We look for the biaxial strain in the (100) plane that brings the maximum zone-centre phonon frequency without LO shift of HfTeSe (C2/m) to 209.92 cm⁻¹, within 0.60 cm⁻¹, using r2SCAN+D3(BJ) calculations in the unnamed code. We can compute the crystal only at -1.5, -0.75, 0, +0.75 and +1.5 %.

The search opens at 0 % with a result of 206.47 cm⁻¹. The value falls short, but a single point gives no direction. A second run at -1.5 % yields 212.67 cm⁻¹. A straight line through the last two runs reaches the target at about -0.83 %. The nearest available setting is -0.75 %, and it gives 209.65 cm⁻¹. This result lies close enough to the target of 209.92 cm⁻¹, and the search ends after three runs.

The following table collects each calculation from the text, in the sequence in which it ran.

| strain (%) | max. phonon at Γ, no LO shift (cm⁻¹) |
|---|---|
| 0 | 206.47 |
| -1.5 | 212.67 |
| -0.75 | 209.65 |